At which pressure does the mean nearest-neighbour distance of Ga2O3 (R-3c) reach 1.927 Å, within 0.001 Å? This is answered by calculations with PBEsol in VASP. The possible settings for a run are limited to 0, 1.5, 3 and 6 GPa, so the answer has to be found among these values.

A first calculation at 6 GPa returns 1.915 Å.

The value so far is too low. Since pressure usually brings the atoms closer together, the next run moves to 3 GPa, which gives 1.923 Å.

A linear estimate from the last two points puts the target near 1.5 GPa, so the run is made at 1.5 GPa, the closest setting available, and gives 1.927 Å.

This value satisfies the tolerance, so the protocol stops at this point.